**Screening of crystals of space group P6_3/mmc by maximum zone-centre phonon frequency without LO shift**

The task is to find which of 9 crystals of space group P6_3/mmc has a maximum zone-centre phonon frequency without LO shift of 277.8 cm⁻¹, within 9.0 cm⁻¹. The maximum zone-centre phonon frequency without LO shift is calculated for one candidate at a time with PBE+D3(BJ) in VASP. From previous calculations, the following values of the bulk modulus are known for the candidates.

| candidate | bulk modulus (GPa) |
|---|---|
| InS | 30.0 |
| GaSe | 31.1 |
| WS2 | 66.1 |
| InSe | 26.5 |
| GaTe | 27.3 |
| MoS2 | 62.7 |
| GaS | 35.6 |
| WSe2 | 57.7 |
| InTe | 22.9 |

The choice is guided by a trend seen in earlier results for crystals of space group P6_3/mmc: where the bulk modulus is higher, the maximum zone-centre phonon frequency without LO shift is mostly higher as well.

First, InTe was calculated, giving 202.3 cm⁻¹.

The value lies below the target. The next calculation was for GaS, which has a higher bulk modulus (35.6 GPa), and the result was 359.4 cm⁻¹.

Drawing a straight line through the previous two results pointed to a bulk modulus of about 29.0 GPa. Among those left, InS (30.0 GPa) was closest. Its result was 289.6 cm⁻¹.

A linear estimate from the last two results placed the target at a bulk modulus of about 29.1 GPa. The nearest candidate left was GaTe (27.3 GPa), which gave 282.3 cm⁻¹.

This identifies the crystal in question, and no further candidates were examined.